A series of G0W0@PBE calculations with VASP 6.6.1 was used to identify the biaxial strain in the (001) plane at which the minimum direct gap of Zn2SeS (P-4m2) comes to 2.463 eV, within 0.020 eV. Prior to these calculations, the geometries were relaxed with PBEsol. Calculations are available only at the following settings: 0, +1.5, +3 and +4.5 %.

At 0 %, the calculation gives 2.672 eV.

A value above the target at the limiting setting restricted the search to the settings on the opposite side. Accordingly, +1.5 % was chosen for the second run, and it gave 2.600 eV.

The straight line through the last two points meets the target at roughly +4.4 %. We therefore ran +4.5 %, the nearest available setting, and obtained 2.347 eV.

A linear estimate from the last two results places the target near +3.1 %. At the closest available setting, +3 %, we obtain 2.472 eV.

This agrees with the target of 2.463 eV within the tolerance, and the search ends after four runs.